## Among bismuth-doped crystals: which crystal has the change in volume per atom we need

Our candidates are 11 bismuth-doped crystals. The goal is a change in volume per atom of 1.944 %, within 0.200 %. Each calculation uses r2SCAN in the unnamed code and covers one crystal.

Earlier calculations give the distance to the site's neighbours of each candidate. Here they are.

```
candidate	crystal structure	defect	mean distance to neighbours (Å)
MgHfIn2O6	P-3m1	Bi-doped, cell of 40 atoms	2.4146
MgSe	wurtzite	Bi-doped, cell of 48 atoms	2.9529
BaZnPdSb2	P4/nmm	Bi-doped, cell of 30 atoms	2.8288
Y4Te4SeS	Imm2	Bi-doped, cell of 30 atoms	3.2025
GeO2	Pbcn	Bi-doped, cell of 24 atoms	2.1528
Pb5Se3S2	C2/m	Bi-doped, cell of 30 atoms	2.9337
SiGeO4	C2	Bi-doped, cell of 36 atoms	2.1029
LiMnPd2	Heusler	Bi-doped, cell of 32 atoms	2.7570
CuRh2Se4	spinel	Bi-doped, cell of 28 atoms	2.6583
MnF2	P4_2/mnm	Bi-doped, cell of 24 atoms	2.4118
TiSi2	Fddd	Bi-doped, cell of 36 atoms	2.9322
```

Earlier results give us a rule of thumb for bismuth-doped crystals. When the distance to the site's neighbours is larger, the change in volume per atom is mostly smaller. This guides which candidate we try.

First up is Bi-doped LiMnPd2, with a change in volume per atom of 3.592 %.

That is too high. So next we pick a crystal with a larger distance to the site's neighbours: Bi-doped MgSe, at 2.9529 Å. It gives 1.877 %.

So the search ends here, after two runs. This is the crystal we wanted.